Strain along [0001] under uniaxial stress as a means of adjusting the Young's modulus of BN (wurtzite)

We searched for the strain along [0001] under uniaxial stress at which the Young's modulus of BN (wurtzite) equals 818.0 GPa to within 5.0 GPa. All runs used PBEsol as implemented in Quantum ESPRESSO. The accessible settings are restricted to 0, +1.2, +2.4 and +3.6 %.

The initial run at +3.6 % resulted in 803.7 GPa. Starting at the limit of the range, the first run gave too low a value. The remaining settings all lie on one side of it. Of these, +2.4 % comes next. Its run gives 828.9 GPa. The search ends without a suitable setting. The neighbouring settings +2.4 % and +3.6 % bracket the target of 818.0 GPa. Both results lie outside the tolerance. The nearer result is 828.9 GPa, obtained at +2.4 %. Linear interpolation places the target at about +2.9 %.